# Finding the share of As replaced by P at which GaAs (zinc blende) reaches a set shear modulus

Problem: at which share of As replaced by P does the shear modulus of GaAs (zinc blende) reach 26.5 GPa, within 0.4 GPa? Calculations with GFN1-xTB in tblite 0.8.0 answer this. At settings other than 0, 25, 50 and 75 %, no runs are possible.

A first calculation at 75 % yields 34.6 GPa. At the outermost setting the value was already too high. The remaining settings therefore all lie on one side, and 50 % comes next, giving 32.4 GPa.

Not far enough yet, so the search continues past the last setting to 25 %, with 29.4 GPa. From the last two runs, a linear estimate gives about 1 %. Of the settings available, 0 % is nearest: 26.6 GPa. Since this lies within the tolerance of the target value, no further runs are needed.